At what thickness of a film with (11-20) faces does the mean nearest-neighbour distance of TaWC (P3m1) reach 2.089 Å, to within 0.001 Å? We answer this with calculations using PBEsol in the unnamed code. The settings at which a run can be made are 4.6, 6.1, 7.7 and 9.2 Å, and none besides.

The opening run is made at 6.1 Å, and it returns 2.084 Å. The value is below the target. One run alone does not show the direction to move in, so we try 7.7 Å next and obtain 2.089 Å. This meets the target of 2.089 Å within the tolerance, and the search ends after two runs.